Calculations with VASP at the PBEsol level are employed to determine the pressure at which the density of SiPbS4 (I-4) equals 4.314 g/cm³ within 0.040 g/cm³. In practice this question can only be addressed at 0, 1.5, 3 and 6 GPa, since these are the only settings at which runs are possible.

A calculation at 0 GPa provides the starting value of 3.956 g/cm³. The result so far was too low, and since pressure raises the density, the next run used 3 GPa, which gave 4.524 g/cm³. Linear estimation from the two most recent results places the target near 1.9 GPa. The closest setting on offer is 1.5 GPa, where the result is 4.303 g/cm³. The result is therefore close enough to the target, and the search concluded after three runs.